**Search over strain along [010] under uniaxial stress for the wanted minimum optical phonon frequency of WMoN2 (Pmm2)**

We want the strain along [010] under uniaxial stress at which the minimum optical phonon frequency of WMoN2 (Pmm2) comes to 109.97 cm⁻¹, give or take 1.00 cm⁻¹, and we are finding it with r2SCAN in VASP 6.6.1. We can carry out the calculations at -0.75, 0, +0.75 and +1.5 %, and at no other settings.

We started at 0 % and got 102.67 cm⁻¹.

Too low so far. To see which way the value moves, we ran a second point at +0.75 % and got 95.71 cm⁻¹.

A straight line through the last two runs reaches the target at about -0.79 %. The nearest setting we can use is -0.75 %, which gives 110.66 cm⁻¹.

We are now within the tolerance of the target, so no further runs are needed. In total the search took three runs.